## Search among crystals of three elements for a given longitudinal speed of sound

A crystal with a longitudinal speed of sound of 3.555 km/s (tolerance 0.090 km/s) is sought among 14 crystals of three elements. Each candidate is calculated in turn, using SevenNet-0 in SevenNet 0.13.0. Known mean atomic masses of the candidates:

```json
[
  {"candidate": "ZrHfN2 (P-6m2)", "mean atomic mass (u)": 74},
  {"candidate": "LaNbSe4 (C2/c)", "mean atomic mass (u)": 91},
  {"candidate": "Si4GeSn3 (R3)", "mean atomic mass (u)": 68},
  {"candidate": "Mg4Ta2Se9 (P-3c1)", "mean atomic mass (u)": 78},
  {"candidate": "BaCuF3 (cubic perovskite)", "mean atomic mass (u)": 52},
  {"candidate": "LiAlSe2 (R3m)", "mean atomic mass (u)": 48},
  {"candidate": "WTeO6 (R32)", "mean atomic mass (u)": 51},
  {"candidate": "InAg2Ge (P4/mmm)", "mean atomic mass (u)": 101},
  {"candidate": "Hf3WO8 (P1)", "mean atomic mass (u)": 71},
  {"candidate": "AlInS3 (R-3)", "mean atomic mass (u)": 48},
  {"candidate": "CoPd3Si8 (Pm-3m)", "mean atomic mass (u)": 50},
  {"candidate": "Sc2TeO2 (I4/mmm)", "mean atomic mass (u)": 50},
  {"candidate": "HfCdN2 (P3m1)", "mean atomic mass (u)": 80},
  {"candidate": "CaLaBi (I4/mmm)", "mean atomic mass (u)": 129}
]
```

The selection was guided by earlier results for crystals of three elements, according to which those with a higher mean atomic mass mostly have a lower longitudinal speed of sound. For BaCuF3, taken first, the longitudinal speed of sound is found to be 3.974 km/s. Above target, hence a candidate with a higher mean atomic mass: Si4GeSn3 (mean atomic mass 68 u) gives 3.959 km/s. Too high. Next is Mg4Ta2Se9, whose mean atomic mass is higher (78 u). Result: 3.568 km/s. With this result the search ends, since this crystal is the one being looked for.